The question was which of 9 crystals that contain zinc would reach a minimum direct gap of 2.558 eV, to within 0.090 eV. To answer it, the minimum direct gap was calculated for one candidate after another with PBEsol+D3(BJ), using SIESTA 5.4.2. The following table gives the volume per atom of the candidates, which had been calculated earlier.

```
candidate   structure  volume per atom (Å³)
MgZn3Se4         P3m1                23.159
ZnSnO3            R32                11.374
MgZnO2         P4/mmm                 9.373
Zn2BrCl3        P-6m2                24.593
Zn3Cd3Te5S       P3m1                28.916
ZnCdS2O8         Amm2                11.357
ZnO          P4_2/mnm                12.071
ZnO         rock salt                 9.442
MgZn2O3         P-3m1                 9.381
```

The choice was guided by earlier results for crystals that contain zinc, in which a larger volume per atom was mostly found together with a smaller minimum direct gap.

1. I started with ZnO (P4_2/mnm), which gave 0.997 eV.
2. This was too low, so a crystal with a smaller volume per atom was chosen next: MgZnO2, whose volume per atom was 9.373 Å³. It gave 3.026 eV.
3. A straight line through the last two results put the target at a volume per atom of about 9.995 Å³. Of the remaining candidates, ZnO (rock salt) came closest, with 9.442 Å³, and it gave 2.595 eV.

This crystal was therefore the one sought, found after three runs.